To find the biaxial strain in the (001) plane that brings the mean nearest-neighbour distance of Nb2AsP (Imm2) to 2.533 Å within 0.001 Å, runs with PET-OMAD-S in UPET are made at several settings. Runs could be performed at -2.25, -1.5, -0.75 and 0 % and at no other settings.

To begin with, a run at 0 % gives 2.540 Å.

Here the value was too high, and stretching a crystal usually moves its atoms apart. The next setting chosen on that basis was -0.75 %, giving 2.533 Å. The result falls within the tolerance, which concluded the search.